Goal: a maximum zone-centre phonon frequency without LO shift of 347 cm⁻¹, within 10 cm⁻¹. Candidates: 9 crystals that contain magnesium. Method: PET-OMat-S in UPET 0.3.1, one candidate per run.

The table below gives the bulk modulus for each candidate. The values come from earlier calculations.

```
candidate	bulk modulus (GPa)
Li2MgSiGe2 (R3m)	45
MgAl3 (Cmmm)	58
LaMg2Ge2 (P-3m1)	51
MgZnCd2S4 (P3m1)	56
CaMg2P2 (P-3m1)	56
MgMnTe2 (P3m1)	36
Mg3HgTe3S (Pmm2)	36
MgTiIn2N4 (P-6m2)	137
Mg2VAlO6 (Cc)	104
```

Among crystals that contain magnesium, earlier results link bulk modulus and maximum zone-centre phonon frequency without LO shift. A higher bulk modulus mostly means a higher maximum zone-centre phonon frequency without LO shift. We pick candidates on that basis.

1. The first candidate is LaMg2Ge2. Its maximum zone-centre phonon frequency without LO shift comes out as 233 cm⁻¹.
2. This is too low, so we need a higher bulk modulus. MgZnCd2S4 has 56 GPa. Its result is 355 cm⁻¹.

This crystal matches the target. The search ends.